Using PBE in VASP, we look for the biaxial strain in the (10-10) plane that gives CdCO3 (R-3c) a minimum direct gap of 3.629 eV, within 0.005 eV. Calculations are available only at the following settings: -3.6, -2.4, -1.2 and 0 %.

The search starts at 0 %, where the calculation gives 3.579 eV. A value that is too low at the very edge of the range leaves only one side to search. Of the settings on that side, -2.4 % comes next. It gives 3.665 eV. Drawing a straight line through the last two results, we expect the target at about -1.4 %. The closest setting we can use is -1.2 %. It gives 3.631 eV. That is within the tolerance, and the search stops here.